I look among 13 crystals of four elements for one with an elastic constant C33 of 329 GPa, to within 10 GPa. Each candidate is calculated in turn with SevenNet-0 in SevenNet. I collect the volume per atom of each candidate from earlier calculations in the table below.

```
candidate          volume per atom (Å³)
YAgSeO (R3m)                       18.5
ZrHfMo4N6 (P-3m1)                  10.8
ZnHgTeS (R3m)                      28.2
K3NaW2O6 (P-3)                     21.1
K2ZnS2O6 (R-3m)                    14.2
HfCoPtSi2 (I-4m2)                  14.8
BaHfSO2 (P4/mmm)                   18.2
MgCdSn2O6 (R3)                     12.5
Cd4SiGeO8 (I-4)                    14.8
Sr2LiRuO6 (I4/m)                   12.3
Ni3SnPbS2 (R-3m)                   17.4
InBPN (P3m1)                       14.0
Li2TaPO6 (R-3)                      9.1
```

I go by a trend from earlier results for crystals of four elements: the ones with a larger volume per atom mostly have a lower elastic constant C33.

The first crystal I calculate is Sr2LiRuO6, with an elastic constant C33 of 124 GPa. Too low, so next a crystal with a smaller volume per atom: Li2TaPO6, at 9.1 Å³. It gives 335 GPa. This crystal meets the target of 329 GPa, and the search is over.